Among 10 crystals that contain tin, a crystal with a maximum zone-centre phonon frequency without LO shift of 742 cm⁻¹ (tolerance 30 cm⁻¹) is sought. Each candidate is calculated separately with SevenNet-l3i5 in SevenNet. The volume per atom of each candidate, known from earlier calculations, is listed below.

```
candidate	volume per atom (Å³)
SnTeO5 (Amm2)	14.621
SiGeSnN4 (P2_1/m)	13.429
In3Ag2AuSn2 (Pm)	24.651
Ba3HfSn2O9 (P4/mmm)	14.736
Ca6SiSnO2 (P4/mmm)	21.894
CaSn2O5 (C2/c)	14.615
Ni3AgSn2Sb (Cm)	17.709
Cu2AuSn (P-6m2)	18.157
Zn2SnTeSe2 (P-3m1)	23.418
ScGaSnO5 (P2/m)	12.936
```

Earlier results for crystals that contain tin show that those with a larger volume per atom mostly have a lower maximum zone-centre phonon frequency without LO shift. This guides the choice of candidates.

Candidate 1: Zn2SnTeSe2. Calculated maximum zone-centre phonon frequency without LO shift: 133 cm⁻¹. Below target. Selecting a smaller volume per atom: Ba3HfSn2O9, volume per atom 14.736 Å³, result 682 cm⁻¹. A straight line through the last two results puts the target at a volume per atom of about 13.787 Å³. Of the remaining candidates, SiGeSnN4 (13.429 Å³) comes nearest. It gives 925 cm⁻¹. Assuming a linear relation between the last two points gives 14.413 Å³. The remaining candidate closest to this in volume per atom is CaSn2O5 (14.615 Å³). Its value is 735 cm⁻¹. The search is complete: the crystal sought has been identified after four runs.